A band gap of 0.9 eV, with a tolerance of 0.1 eV, is to be found among 11 crystals that contain aluminium. Each candidate is calculated separately with HSE06@PBE in GPAW. Structural relaxation was done separately with PBE, and the relaxed structures were used as input. The following table lists the mean atomic mass of the candidates, which is known beforehand.

```json
[
  {"candidate": "Al3GaIn2Sb6", "structure": "C2", "mean atomic mass (u)": 93},
  {"candidate": "Al2GaIn5P8", "structure": "Amm2", "mean atomic mass (u)": 59},
  {"candidate": "AlI3O9", "structure": "P6_3", "mean atomic mass (u)": 42},
  {"candidate": "Al4GaP5", "structure": "I-4", "mean atomic mass (u)": 33},
  {"candidate": "LuYAl2O6", "structure": "P4/mmm", "mean atomic mass (u)": 41},
  {"candidate": "Al4SbAs2P", "structure": "P-42m", "mean atomic mass (u)": 51},
  {"candidate": "AlTlO2", "structure": "Fd-3m", "mean atomic mass (u)": 66},
  {"candidate": "GaAlP2", "structure": "Cm", "mean atomic mass (u)": 40},
  {"candidate": "TaAlO4", "structure": "P-4m2", "mean atomic mass (u)": 45},
  {"candidate": "Al2InSb3", "structure": "Imm2", "mean atomic mass (u)": 89},
  {"candidate": "Al8As7P", "structure": "Cm", "mean atomic mass (u)": 48}
]
```

For crystals that contain aluminium, earlier results show that a higher mean atomic mass mostly goes with a smaller band gap. This was used to guide the choice.

1. The search begins with AlI3O9. Its band gap comes out as 4.7 eV.
2. As the result is above the target, Al3GaIn2Sb6 was chosen next for its higher mean atomic mass (93 u). This gives 0.9 eV.

This is therefore the crystal that was being looked for, with the target of 0.9 eV met within tolerance.